This search covers 10 crystals of three elements. The target is a band gap of 1.68 eV, within 0.20 eV. PBE+D3(BJ)+SOC calculations in GPAW are run for one candidate at a time. Structural relaxation was done separately, using PBE.

The known mean atomic mass of each candidate is given in the following table.

```
candidate	structure	mean atomic mass (u)
NaLiCl2	R-3m	25.21
GaAlN2	P3m1	31.18
KNaCl2	R-3m	33.25
Au8SbAs3	Amm2	160.19
In2AsP	P-4m2	83.88
GaAlN2	R3m	31.18
Ga2AsP	R3m	61.34
InAuSe2	P3m1	117.43
GaAuSe2	P3m1	106.16
NaAgCl2	R-3m	50.44
```

Earlier results indicate a rule for crystals of three elements. Those with a higher mean atomic mass mostly show a smaller band gap. The search relies on this rule.

The first candidate is In2AsP. Its band gap comes out as 0.00 eV.

The result falls short of the target. So we choose NaAgCl2, whose mean atomic mass is lower at 50.44 u. Its result is 2.43 eV.

The target is estimated at a mean atomic mass of about 60.76 u by a straight line through the last two points, and Ga2AsP, with 61.34 u, is the closest remaining choice. It gives 0.68 eV.

The search ends here without a match. The results so far and the search rule place the wanted crystal at a mean atomic mass between 50.44 u and 61.34 u. None of the untried candidates has a mean atomic mass in that range. The closest result was that of NaAgCl2, at 2.43 eV.